**Finding the biaxial strain in the (10-10) plane at which MoN (NiAs type) attains a chosen volume per atom**

I sought the biaxial strain in the (10-10) plane at which the volume per atom of MoN (NiAs type) reaches 9.51 Å³ within 0.01 Å³, using PBEsol calculations in VASP. Calculations can be carried out only at the following settings: -2.4, -1.6, -0.8 and 0 %.

My first run used 0 % and gave a value of 9.79 Å³. It is known that stretching a crystal usually gives it more volume. As my value so far was too high, I moved to -1.6 %, where the calculation gave 9.60 Å³. From a linear estimate through the last two points, the target should lie at roughly -2.36 %. I chose -2.4 % as the nearest available setting, which gave 9.51 Å³. This is close enough to 9.51 Å³ to fall within the tolerance, so no further runs were needed.